### Search over pressure for a chosen mean nearest-neighbour distance of H2C3S2 (P2_1/c)

The target is a mean nearest-neighbour distance of 1.3103 Å for H2C3S2 (P2_1/c), with a tolerance of 0.0004 Å. The setting varied is the pressure. Each run uses rVV10 in the unnamed plane-wave code. Calculations are available only at 0, 2, 4, 6 and 8 GPa.

The first run is at 8 GPa. It gives 1.3085 Å.

A result that is too low calls for a change of setting. The change is chosen because pressure usually brings the atoms closer together. 4 GPa is taken next. It yields 1.3124 Å.

The straight line through the last two points gives 6.2 GPa. The nearest possible setting is 6 GPa. There the value is 1.3105 Å.

This value is close enough to the target. The search is complete.